Screening crystals of three elements for a target elastic constant C11

We screen 14 crystals of three elements for an elastic constant C11 of 93 GPa, within 10 GPa, calculating one candidate after another with PET-OMat-S in UPET. Earlier calculations provide the mean nearest-neighbour distances below for the candidates.

<table>
<tr><th>candidate</th><th>structure</th><th>mean nearest-neighbour distance (Å)</th></tr>
<tr><td>ZnPb3S4</td><td>R-3m</td><td>2.854</td></tr>
<tr><td>Co5Ni4Pt</td><td>P3m1</td><td>2.467</td></tr>
<tr><td>ThNi2Si2</td><td>I4/mmm</td><td>2.501</td></tr>
<tr><td>Al5GaN6</td><td>P31m</td><td>1.906</td></tr>
<tr><td>TiVC</td><td>P3m1</td><td>2.060</td></tr>
<tr><td>TiNbCo6</td><td>P4/mmm</td><td>2.535</td></tr>
<tr><td>TaNbMo2</td><td>Heusler</td><td>2.800</td></tr>
<tr><td>HfZnO3</td><td>R-3</td><td>2.047</td></tr>
<tr><td>Zn3Cd3P4</td><td>P-43m</td><td>2.573</td></tr>
<tr><td>TiAl5Co</td><td>P4/mmm</td><td>2.531</td></tr>
<tr><td>LaScH4</td><td>R-3m</td><td>2.150</td></tr>
<tr><td>In2AuSb3</td><td>P-3m1</td><td>2.942</td></tr>
<tr><td>SrHfBi6</td><td>P4/mmm</td><td>3.376</td></tr>
<tr><td>SrV2C2</td><td>P4mm</td><td>2.115</td></tr>
</table>

In crystals of three elements, earlier results link a larger mean nearest-neighbour distance mostly to a lower elastic constant C11. This trend guides which candidate comes next.

ZnPb3S4 comes first and gives 43 GPa. Too low, so we move to a smaller mean nearest-neighbour distance: Zn3Cd3P4, with 2.573 Å, gives 91 GPa. This lies within tolerance, so this crystal is the one sought.